The goal is a volume per atom of 29.306 Å³, within 0.040 Å³, for Pb8Se7S (Amm2). The setting to adjust is the strain along [100] under uniaxial stress, and each run uses rev-vdW-DF2 in Quantum ESPRESSO. You may choose from -1, 0, +1 and +2 %, and no other settings are possible.

A first calculation at +2 % yields 29.532 Å³. So far the result is too high, and it is known that stretching a crystal usually gives it more volume. The search therefore continues with +1 % and obtains 29.279 Å³. That is close enough to 29.306 Å³ to lie within the tolerance, so the search stops after two runs.